Adjusting share of Te replaced by Se to reach a target volume per atom in Te (P3_121)

We want the share of Te replaced by Se at which Te (P3_121) has a volume per atom of 34.01 Å³, to within 0.30 Å³. The runs below use PBE in VASP. Only the settings 0, 22.2, 55.6, 88.9 and 100 % can be used here, so any value in between has to be judged from these runs.

Run 1 is at 100 % and yields 29.60 Å³.

Starting from an extreme setting, the first result was too low. Settings on that side are exhausted by definition, so we move inward to 88.9 %. The result there is 30.05 Å³.

The direction was right, but the step was too short. The next run, further on at 55.6 %, gives 31.63 Å³.

A linear estimate from the last two runs puts the target near 5 %. We run at 0 %, the closest available setting, and get 35.01 Å³.

From a linear estimate through the last two points, the target should be reached at roughly 16 %. Running at the nearest setting, 22.2 %, gives 33.36 Å³.

No setting meets the tolerance. The target of 34.01 Å³ lies between the results for 0 % and 22.2 %, which are neighbours among the available settings, but neither is close enough. The closest is 22.2 %, at 33.36 Å³. A straight line between the two results reaches the target at about 13 %.